Which of the crystals that contain tantalum has the wanted formation energy

The question here is which of 12 crystals that contain tantalum has a formation energy of −0.668 eV/atom, within 0.100 eV/atom. The formation energy is calculated with SevenNet-0 in SevenNet, one candidate at a time.

For all candidates the mean atomic mass is already known. It is listed here.

\begin{tabular}{lr}
\hline
candidate & mean atomic mass (u) \\
\hline
TaNbW4 (F-43m) & 168.2 \\
TiTa5C6 (C2/m) & 85.4 \\
TaNbCN (R-3m) & 75.0 \\
TaSbS5 (Cmcm) & 66.1 \\
SrCaTa2O6 (P4/mmm) & 58.6 \\
TaAlPb2O6 (Fm-3m) & 71.8 \\
Ta2Se5 (Pmm2) & 108.1 \\
TaW2N3 (Immm) & 98.4 \\
TaNbS5 (I4mm) & 62.0 \\
Sr2TaSbO6 (P4/mmm) & 57.4 \\
Sr2TaGaO6 (I4/m) & 52.2 \\
TaMnAlRu (F-43m) & 91.0 \\
\hline
\end{tabular}

The choice is guided by what earlier results show for crystals that contain tantalum: where the mean atomic mass is higher, the formation energy is mostly higher as well.

First we calculate Sr2TaSbO6, which gives −2.453 eV/atom. The value lies below the target. The next candidate, Ta2Se5, has a higher mean atomic mass of 108.1 u and yields −0.442 eV/atom. From a linear estimate based on the last two results, the target should lie at a mean atomic mass of roughly 102.4 u. We take TaW2N3, whose mean atomic mass of 98.4 u is nearest, and get −0.375 eV/atom. Contrary to the rule of thumb, TaW2N3 takes us further from the target. The mean atomic mass clearly does not decide everything, and we carry on. Since the result exceeds the target, the next choice is TiTa5C6, whose mean atomic mass of 85.4 u is lower. It yields −0.710 eV/atom. This crystal is the one the search was for. It took four runs to find it.